This report tracks a search among 15 crystals that contain titanium for a shear modulus of 56 GPa within 7 GPa, using PBEsol in VASP 6.6.1, one candidate per run.

Earlier calculations give the following volume per atom for the candidates:

| candidate | structure | volume per atom (Å³) |
|---|---|---|
| Sr2TiPbO6 | P4mm | 14.06 |
| TiSi2 | P6_222 | 13.83 |
| Ti3InC | Pm-3m | 14.81 |
| Ti2IrSi2 | P4/mbm | 14.39 |
| Ti3NbC4 | Pm-3m | 10.21 |
| MgTiO3 | C2/m | 10.41 |
| Sr2ZrTiO6 | P4/m | 12.83 |
| TiMoP2 | Imm2 | 14.36 |
| TiO | NiAs type | 9.35 |
| TiCo | CsCl type | 12.62 |
| TiVN2 | P4/mmm | 8.88 |
| BaSrTiSnO6 | F-43m | 13.00 |
| TiS2 | Fd-3m | 18.50 |
| Ti3Pd2 | I4/mmm | 15.58 |
| HfTi2C2N | I4mm | 10.56 |

Among crystals that contain titanium, a larger volume per atom has mostly gone with a lower shear modulus in earlier results, and the choice follows this.

1. We start with TiVN2. Its shear modulus comes out as 185 GPa.
2. Too high. We move to a larger volume per atom and take Ti3InC (14.81 Å³), which gives 100 GPa.
3. A linear estimate from the last two results places the target near a volume per atom of 17.88 Å³. The closest remaining candidate is TiS2, at 18.50 Å³, which gives 31 GPa.
4. This is too low, so next is a crystal with a smaller volume per atom: Ti3Pd2, with 15.58 Å³. It gives 52 GPa.

Ti3Pd2 gives 52 GPa, which meets the target of 56 GPa. Total: four runs.